### Selection from crystals of space group P-6m2 by degree of spin polarisation near the Fermi level

Calculations with PBEsol in VASP are made one candidate at a time to find which of 13 crystals of space group P-6m2 has a degree of spin polarisation near the Fermi level of 66 %, within 3 %. Prior to these calculations, the structures were relaxed with PBE. Known values of mean atomic mass for all candidates are given below.

```
candidate	mean atomic mass (u)
Co3Cu5	61.8
GaFe6Sn	65.4
Mn2PbSb	109.7
Rb4CuPBr3	75.1
La2Mn2N3Cl3	53.6
Fe3Mo3Sn2	86.6
MnBC	25.9
V3Fe3Sn2	69.7
Mn2In2N3Cl3	48.8
FeBC	26.2
Cr3Fe3Sn2	70.1
Mn2SbAs	76.6
Mn2BiSb	110.2
```

Among crystals of space group P-6m2, those with a higher mean atomic mass have mostly had a lower degree of spin polarisation near the Fermi level in earlier results, and the search uses this as a guide. First, Mn2BiSb is calculated. Its degree of spin polarisation near the Fermi level is 1 %. Too low. Moving to a lower mean atomic mass, the next candidate is Mn2In2N3Cl3 (48.8 u), with a result of 68 %. This matches the target within the tolerance, so this crystal is the one sought.